In this example we want to find the biaxial strain in the (110) plane at which the Fermi velocity of W (bcc) comes to 7.989 ×10⁵ m/s, within 0.010 ×10⁵ m/s. We answer this with calculations using PBEsol in FLEUR. Only 0, +0.75, +1.5 and +2.25 % are available as settings for the runs, and any answer must be chosen from among them.

We begin with a first run at 0 %, which gives 8.257 ×10⁵ m/s.
Since the first run sat at the edge of the available settings and its value was too high, all remaining candidates lie on one side. Of these, +1.5 % comes next, and it gives 8.073 ×10⁵ m/s.
A straight line through the last two runs reaches the target at about +2.18 %. The nearest setting available is +2.25 %, and it gives 7.994 ×10⁵ m/s.
The result lies within the tolerance, which means the search is finished. Reaching 7.989 ×10⁵ m/s took three runs.